At which biaxial strain in the (010) plane does the volume per atom of Mn3Ga2Fe3 (C2/m) reach 12.33 Å³, within 0.01 Å³? We answer this with PET-OMat-S calculations in UPET. The available runs cover 0, +0.8, +1.6 and +2.4 %, and no other settings.

At 0 %, the first calculation gives 12.20 Å³.

So far the value is too low. Since stretching a crystal usually gives it more volume, the next run uses +1.6 %, which gives 12.34 Å³. We are within the tolerance now, so the search stops here after two runs.